Step by step: reaching a chosen volume per atom in TiPtSi2 (Pmn2_1) by changing the biaxial strain in the (100) plane

Our question is simple to state: what biaxial strain in the (100) plane brings the volume per atom of TiPtSi2 (Pmn2_1) to 13.97 Å³, to within 0.02 Å³? Calculations with PET-MAD-S 1.6 in UPET will tell us. Runs are available at -3, -2, -1 and 0 % and at no other settings.

The first run, at -1 %, gives 14.19 Å³. A value that is too high can be corrected with some basic physics: stretching a crystal usually gives it more volume. So we move to -3 %. This gives 13.96 Å³. This is within the tolerance of the target, so the search ends here after two runs. Exactly 13.97 Å³ would come at roughly -2.91 %, as interpolation between the runs shows.